Ti3Co3SiGe2 (P-6): determination of the strain along [1-100] under uniaxial stress that yields a specified volume per atom

At which strain along [1-100] under uniaxial stress does Ti3Co3SiGe2 (P-6) attain a volume per atom of 13.43 Å³, within 0.01 Å³? The question was addressed by a series of r2SCAN calculations in VASP 6.6.1. Runs can be carried out at 0, +1.2, +2.4 and +3.6 % and at no other settings.

An initial calculation at 0 % resulted in 13.24 Å³. Because stretching a crystal usually gives it more volume, a result that is too low indicates on which side the next setting lies. +1.2 % was therefore run, giving 13.30 Å³. From a straight line through the last two points, the target is expected at approximately +3.8 %, so the nearest available setting, +3.6 %, was used next, giving 13.43 Å³. The required value of 13.43 Å³ is reproduced within the tolerance. No further settings were tried.